A worked search through crystals that contain zirconium for a given formation energy

The task is to find which of 11 crystals that contain zirconium has a formation energy of -1.94 eV/atom, within 0.10 eV/atom. For this, the formation energy of one candidate after another is calculated with r2SCAN, using the unnamed code.

From earlier calculations, the mean nearest-neighbour distance is already available for every candidate. These values are shown below.

```
candidate     structure  mean nearest-neighbour distance (Å)
ZrTa               Cmmm                                2.938
Ba2ZrRuO6         Fm-3m                                2.192
ZrTi3N4          I4/mmm                                2.142
Zr3HfSi3Ge           Pm                                2.616
ZrHfNb2O8          C222                                2.047
Zr3WSi2            Fmm2                                2.685
Zr2HfGeO8          Amm2                                1.955
Zr2HfTi2NbN6       Amm2                                2.161
LiZr2BiO6        P4/mmm                                2.210
Zr3HfN4           Pm-3m                                2.285
LaLuZr2O7          Imma                                2.137
```

In earlier results for crystals that contain zirconium, crystals with a larger mean nearest-neighbour distance mostly showed a higher formation energy. Candidates are therefore picked with this trend in mind.

To begin with, the formation energy of LaLuZr2O7 is calculated. It is -3.75 eV/atom. The value is too low. The next candidate is therefore Zr3HfSi3Ge, whose mean nearest-neighbour distance of 2.616 Å is larger, and -0.92 eV/atom is found for it. A smaller mean nearest-neighbour distance should bring the value down, so Zr3HfN4 is chosen, with 2.285 Å. Its result is -1.93 eV/atom. With this crystal the target is reached, so no further candidates need to be calculated.